**Finding the thickness of a film with (11-20) faces that gives Hg2SeS (P3m1) a chosen minimum direct gap**

Using PBEsol in GPAW 26.7.0, we look for the thickness of a film with (11-20) faces that brings the minimum direct gap of Hg2SeS (P3m1) to 0.6 eV, within 0.1 eV. The structures used here come from an earlier relaxation with r2SCAN, not with the method of the present calculations. The set of allowed settings is limited to 4.2, 6.4, 8.5 and 10.6 Å.

A first calculation at 8.5 Å yields 0.9 eV. That is too high. To find out which way to move, a second run at 6.4 Å is needed. It gives 1.1 eV. This took us further from the target. A run on the other side, at 10.6 Å, yields 0.6 eV. Since this is close enough to 0.6 eV, the search is complete.